Screening crystals of space group Pmmm by maximum atomic spin moment

Which of the 13 crystals of space group Pmmm reaches a maximum atomic spin moment of 3.85 μB, within 0.04 μB, follows from calculations with r2SCAN in the unnamed plane-wave code, run for one candidate at a time. Earlier calculations give the volume per atom of each candidate, as the following table lists.

<table>
<tr><th>candidate</th><th>volume per atom (Å³)</th></tr>
<tr><td>MnGaNiRh</td><td>13.02</td></tr>
<tr><td>MnZnNiRh</td><td>12.86</td></tr>
<tr><td>Mn2PdPt</td><td>14.83</td></tr>
<tr><td>Fe2Co3Ni2Pd</td><td>11.55</td></tr>
<tr><td>MnInNiRh</td><td>14.64</td></tr>
<tr><td>Mn2AuPd</td><td>15.46</td></tr>
<tr><td>MnAlNiRh</td><td>12.93</td></tr>
<tr><td>MnFeNi3Pd3</td><td>12.89</td></tr>
<tr><td>CoNiPd4Sn2</td><td>15.09</td></tr>
<tr><td>Fe3Ni8Au</td><td>11.46</td></tr>
<tr><td>Fe2Co3Ni3</td><td>10.91</td></tr>
<tr><td>Fe3Ni8Pt</td><td>11.33</td></tr>
<tr><td>Fe2Co3Ni2Pt</td><td>11.62</td></tr>
</table>

Earlier results for crystals of space group Pmmm show that those with a larger volume per atom mostly have a larger maximum atomic spin moment. This guides the choice of candidates.

The first candidate is MnFeNi3Pd3. Its maximum atomic spin moment is 3.99 μB.

Since the value lies above the target, the search picks MnZnNiRh, whose volume per atom of 12.86 Å³ is smaller. It gives 3.87 μB.

The search ends here, after two runs, with this crystal as the answer.